The aim is to find the pressure at which the mean nearest-neighbour distance of AgCl (rock salt) reaches 2.645 Å, within 0.004 Å, using PBEsol calculations in VASP. The available settings are 0, 2, 4 and 6 GPa, and runs at settings in between are not possible.

A first run at 0 GPa comes out at 2.722 Å. So far the result is too high. It is known that pressure usually brings the atoms closer together. Following this, the search moves to 4 GPa and obtains 2.668 Å. Following a linear estimate from the last two results, the target lies near 5.7 GPa, so the next run is at 6 GPa. It gives 2.647 Å. Here the result falls within the tolerance around the target 2.645 Å, and the search ends.